At which biaxial strain in the (001) plane does the density of Ta2O5 (Pmmn) come to 7.308 g/cm³? The answer is found by calculations with PET-MAD-S 1.6 in UPET. A deviation of up to 0.010 g/cm³ is accepted. Calculations are restricted to the settings 0, +0.75, +1.5 and +2.25 %.

The first run is at 0 %. It gives 7.593 g/cm³. The value so far is too high. Since stretching a crystal usually lowers its density, the next setting is taken from the side this points to. That setting is +1.5 %. It gives 7.407 g/cm³. The linear estimate through the two latest points is +2.30 %. Rounded to an available setting, this is +2.25 %. The calculation there gives 7.303 g/cm³. This value lies within the tolerance. The search is complete after three runs.